Using CHGNet 0.3.0 in the chgnet package, we will search for the biaxial strain in the (001) plane at which the strain normal to the plane of VGa (Cmcm) comes to -0.96 %, allowing a deviation of 0.20 %. In this tutorial, the only settings we can run are -1.5, -0.75, +0.75 and +1.5 %.

The first calculation, at -1.5 %, gives 2.07 %. So far the value is too high. Since a crystal that is stretched in a plane usually gets thinner across it, the next setting should lie on the side this points to, so we try -0.75 %. It gives 1.12 %.

Next, we draw a straight line through the last two points. It meets the target near +0.89 %, so we run at +0.75 %, the closest setting, and get -1.02 %. We are now within the tolerance, which ends the search after three runs.